This part asks at which strain along [001] under uniaxial stress the density of NiPt4Mo2Si5 (Pm) comes to 11.298 g/cm³, with a tolerance of 0.006 g/cm³. To answer this, calculations were run with PBEsol in VASP. It should be kept in mind that runs are possible only at -2, -1, 0, +1 and +2 %.

At 0 %, the first calculation gives 11.234 g/cm³. Because stretching a crystal usually lowers its density, and the value at this point is too low, it makes sense to move to -1 %. This run gave 11.265 g/cm³. A straight line through the last two runs reaches the target at about -2.1 %. The nearest setting available is -2 %, which gives 11.295 g/cm³. Since this lies within the tolerance, no further runs are needed.